I looked for the biaxial strain in the (100) plane at which the mean nearest-neighbour distance of NbW2Mo2Si10 (Fmmm) reaches 2.5899 Å, within 0.0010 Å, by calculating it with PBEsol in VASP. Only -0.8, 0, +0.8 and +1.6 % can be used as settings.

I started at 0 %, which gives 2.6077 Å.

I found the value to be too high. As stretching a crystal usually moves its atoms apart, the next setting to try was −0.8 %, and it gave 2.5896 Å.

This falls within the tolerance, which ends the search after two runs.

An interpolation between the runs places exactly 2.5899 Å at about −0.787 %.